The question addressed here is what biaxial strain in the (0001) plane gives ZnHgSeS (R3m) a band gap of 1.197 eV, allowing a deviation of 0.007 eV. It is answered by calculations with HSE06@PBE in GPAW. Before these calculations, all structures were relaxed with PBEsol. Calculations are available only at -1.5, 0, +1.5 and +3 %.

The search begins at 0 %, where the result is 1.209 eV. This is above the target. Since a single run does not show which direction to take, a second run is made at -1.5 %, giving 1.210 eV.

The previous step increased the distance from the target. A run on the other side, at +3 %, gives 0.981 eV. The results at 0 % and +3 % lie on either side of the target. A calculation at the intermediate setting +1.5 % yields 1.175 eV. Neither 0 % nor +1.5 %, the two neighbouring settings whose results enclose 1.197 eV, comes within the tolerance. The nearer result belongs to 0 % and amounts to 1.209 eV. A linear estimate between the two points gives about +0.5 % for the target.

The following table gives all runs described above, in the order in which they were made.

| strain (%) | band gap (eV) |
|---|---|
| 0 | 1.209 |
| -1.5 | 1.210 |
| 3 | 0.981 |
| 1.5 | 1.175 |